The effective hole mass of Mg2Cd2HgTe5 (C2) should reach 0.33 mₑ within 0.01 mₑ. The share of Te replaced by Se is varied to find the point. Method: vdW-DF-cx, program: SIESTA 5.4.2. Geometry relaxation was done separately, using r2SCAN. The available settings are 0, 40, 60, 80 and 100 %. No others can be run.

First setting 0 %. The value comes out as 0.24 mₑ. Run one was at an extreme setting. The value was below the target. Only one direction is left to search. 60 % was tried next. Result: 0.26 mₑ.

The last step went the right way but not far enough. The next run is at 100 %. It gives 0.33 mₑ. This lies within the tolerance. The search ends.